The question addressed was which of 13 crystals that contain tungsten would have an effective hole mass of 1.737 mₑ with a tolerance of 0.040 mₑ. Calculations with LDA in SIESTA were performed on one candidate at a time. Before these calculations, the structures were relaxed with rev-vdW-DF2. Earlier calculations had already provided the minimum direct gap for each candidate, as shown below.

| candidate | structure | minimum direct gap (eV) |
|---|---|---|
| WMoTe3Se | P3m1 | 0.7 |
| WMo3Te8 | Pmm2 | 0.8 |
| W2Te3Se | C2/m | 1.0 |
| WMoO6 | Pmn2_1 | 2.1 |
| WMoTe2Se2 | Cm | 1.0 |
| CrWO6 | P2_1/m | 1.5 |
| WMo3O8 | P-6m2 | 1.3 |
| W2TeSe3 | P3m1 | 1.1 |
| W2Mo2Te3Se5 | P3m1 | 0.8 |
| WMoO6 | P2_1/m | 1.8 |
| W4Te2Se3S3 | P3m1 | 0.9 |
| WMo3O12 | Pm | 2.1 |
| W3MoTe4Se4 | Pm | 0.9 |

For crystals that contain tungsten, previous results indicated that the minimum direct gap and the effective hole mass mostly rose together, those with a larger minimum direct gap having a larger effective hole mass. This informed the selection.

1. The search began with WMoTe3Se, which gave an effective hole mass of 1.375 mₑ.
2. As the value fell short of the target, the next candidate was W2TeSe3, whose minimum direct gap was larger at 1.1 eV. The result was 1.012 mₑ.
3. Against the expected tendency, W2TeSe3 gave a value further from the target, so the minimum direct gap could not account for everything. Being too low, the result led to the choice of WMoO6 (Pmn2_1), a crystal with a larger minimum direct gap of 2.1 eV, which yielded 1.739 mₑ.

This crystal matched the target of 1.737 mₑ, and the search ended after three runs.